Which of 12 crystals that contain magnesium has a maximum zone-centre phonon frequency without LO shift of 753 cm⁻¹, within 30 cm⁻¹? We calculate the maximum zone-centre phonon frequency without LO shift for one candidate at a time with PBEsol in GPAW.

The following table gives the known volume per atom of the candidates. All values are from earlier calculations.

```
candidate           volume per atom (Å³)
NaMgSb (P4/nmm)                   26.866
Mg4As2Se (P-6m2)                  27.075
Na2Mg2SbP (P4mm)                  23.969
MgCdTe2 (P3m1)                    33.605
MgZnBiI (P3m1)                    35.461
BaMgCdTeO6 (F-43m)                12.537
MgCdS2 (P4/mmm)                   18.664
Mg2ZnO3 (P-3m1)                    9.488
CsMgSb (P4/nmm)                   35.212
MgSnN2 (R3m)                      14.027
Mg2HfTiO6 (Fm-3m)                 12.159
MgZnHF3 (Cmcm)                    10.775
```

In earlier results for crystals that contain magnesium, the volume per atom and the maximum zone-centre phonon frequency without LO shift mostly move in opposite directions. A larger volume per atom points to a lower maximum zone-centre phonon frequency without LO shift. This guides the search.

Candidate 1 is Na2Mg2SbP, with a result of 317 cm⁻¹.

This falls short. The next candidate, MgSnN2, has a smaller volume per atom of 14.027 Å³. Its result is 667 cm⁻¹.

Linear estimate: a volume per atom of about 11.584 Å³. Nearest remaining candidate: Mg2HfTiO6 (12.159 Å³). Result: 940 cm⁻¹.

A straight line through the last two results points to a volume per atom of about 13.439 Å³. So BaMgCdTeO6, with 12.537 Å³, is next. This gives 774 cm⁻¹.

BaMgCdTeO6 meets the target of 753 cm⁻¹, with 774 cm⁻¹. The search took four runs.